# Selecting the biaxial strain in the (001) plane for a given volume per atom in SrTiO3 (cubic perovskite)

Calculations with rigid-ion Morse in LAMMPS 22 Jul 2025 are used to find the biaxial strain in the (001) plane at which the volume per atom of SrTiO3 (cubic perovskite) matches 12.085 Å³, with a tolerance of 0.020 Å³. Runs were possible at 0, +0.8, +1.6 and +2.4 % only, and the discussion below is confined to these settings.

Beginning at +2.4 %, the first run returns 12.383 Å³. At +1.6 %, the calculation gives 12.275 Å³. This setting was selected because the preceding value was too high and because stretching a crystal usually gives it more volume. A linear estimate based on the last two runs places the target near +0.19 %. The closest setting that can be used is 0 %, and there the result is 12.072 Å³. This lies within the tolerance, and the search therefore ends after three runs.